The aim was to find the thickness of a film with (100) faces at which the mean nearest-neighbour distance of NiAs2 (Pnnm) reached 2.268 Å, within 0.002 Å. Calculations with LDA in SIESTA were used. Runs were possible only at 4.7, 7.1, 9.5 and 11.8 Å.

A first calculation at 11.8 Å returned 2.282 Å. An initial value above the target, obtained at the limit of the range, left settings on only one side to try. Next was 7.1 Å: 2.267 Å. This was within the tolerance, and the search for 2.268 Å ended after two runs.